I have 13 crystals with the fluorite structure to choose from and want one with a bulk modulus of 41 GPa, within 6 GPa. The bulk modulus is calculated with PBEsol in Quantum ESPRESSO, candidate by candidate.

The following table lists the volume per atom for every candidate, as known from earlier calculations.

| candidate | volume per atom (Å³) |
|---|---|
| ZrO2 | 10.8 |
| PdGe2 | 17.8 |
| NiGe2 | 15.2 |
| LaH2 | 14.6 |
| PbF2 | 17.1 |
| VH2 | 6.0 |
| PtGe2 | 17.9 |
| IrSn2 | 21.2 |
| TiAl2 | 19.3 |
| CaF2 | 13.3 |
| BaF2 | 19.4 |
| MgF2 | 10.0 |
| BaBr2 | 36.7 |

Within crystals with the fluorite structure, the earlier data show that a larger volume per atom usually means a lower bulk modulus. This guides which crystal I look at next. For VH2, the first crystal I calculate, the result is 191 GPa. Too high, so the next candidate should have a larger volume per atom. I pick IrSn2, with 21.2 Å³, which gives 130 GPa. That is too high, so I turn to a crystal with a larger volume per atom: BaBr2, whose volume per atom is 36.7 Å³. It gives 28 GPa. Here the search comes to an end with no crystal found. Everything I have computed, read together with the rule I followed, points to a volume per atom between 21.2 Å³ and 36.7 Å³. None of the candidates I have left untried lies there. The closest value came from BaBr2, with 28 GPa.